Reaching a target lattice parameter a in Si3Ge (C2/m) by varying the pressure

The task is to find the pressure that brings the lattice parameter a of Si3Ge (C2/m) to 12.86 Å, within 0.01 Å. Each run is a PET-OMat-S calculation in UPET 0.3.1. Only the settings 0, 1, 2, 3 and 4 GPa are open to us.

First run: at 0 GPa, the result is 12.96 Å. So far the value is too high. We know that pressure usually shortens the lattice parameters. The search therefore moves to 2 GPa. The result is 12.86 Å. The result is close enough to 12.86 Å. The search is complete after two runs.